The goal: among 10 crystals of space group C222, find a band gap of 3.31 eV. Within 0.20 eV is fine. The band gap comes from r2SCAN+rVV10, run in the unnamed plane-wave code, candidate by candidate. Each candidate has a known mean nearest-neighbour distance from earlier calculations. They are listed below.

| candidate | mean nearest-neighbour distance (Å) |
|---|---|
| ZrSi2O6 | 1.650 |
| Ge2SnO6 | 1.749 |
| AuPdSn8 | 2.802 |
| Si2SnO6 | 1.644 |
| Mg2CdHg2Te5 | 2.799 |
| Si2GeO6 | 1.620 |
| ZrTi3O8 | 1.938 |
| Sr2TiTaNi2As4 | 2.636 |
| Ge2CO6 | 1.532 |
| TiGe2O6 | 1.739 |

Earlier results for crystals of space group C222 show a pattern. Those with a larger mean nearest-neighbour distance mostly have a smaller band gap. We use that to pick the next candidate. Let's begin with Ge2CO6. We get 4.26 eV. Above target. Next is Ge2SnO6, whose mean nearest-neighbour distance is larger, at 1.749 Å. We get 3.28 eV. Good. This is the crystal we wanted.